The aim is to identify one of 12 crystals that contain iron with a transverse speed of sound of 3.67 km/s, accurate to 0.05 km/s, and MACE-MPA-0 calculations in MACE are carried out candidate by candidate. Previous calculations have established the mean nearest-neighbour distance for each candidate, and the table that follows gathers these results.

| candidate | mean nearest-neighbour distance (Å) |
|---|---|
| Fe2CoMo3B3 (Amm2) | 2.22 |
| FeMoSbP (P3m1) | 2.42 |
| Fe3Co2Ni7 (P2/m) | 2.49 |
| Fe3Pt2 (C2/m) | 2.62 |
| ScFePd (Imma) | 2.66 |
| Sc2Al4FeGe2 (I4/mmm) | 2.57 |
| GaFe2Si (P-6m2) | 2.42 |
| MnFe2Ni2Pt3 (Pmmm) | 2.65 |
| TiGaFeCo (F-43m) | 2.52 |
| Fe3Co4Pt (Cmmm) | 2.47 |
| FeCoPd (P3m1) | 2.51 |
| Fe3CoNi4Pd4 (Pmm2) | 2.60 |

Since earlier results for crystals that contain iron show that those with a larger mean nearest-neighbour distance mostly have a lower transverse speed of sound, the mean nearest-neighbour distance of each candidate offered a guide to where its transverse speed of sound would lie.

The first candidate is Fe3CoNi4Pd4, whose transverse speed of sound comes out as 2.95 km/s.

As the result falls short of the target, the search turns to a crystal with a smaller mean nearest-neighbour distance, namely FeMoSbP (2.42 Å), and obtains 2.64 km/s.

With FeMoSbP the search moves away from the target, which indicates that the mean nearest-neighbour distance alone does not decide the outcome. Because the last value is too low, Fe2CoMo3B3 is chosen next for its smaller mean nearest-neighbour distance of 2.22 Å, yielding 3.67 km/s.

The crystal thus satisfies the requirement, and the search concluded after three runs.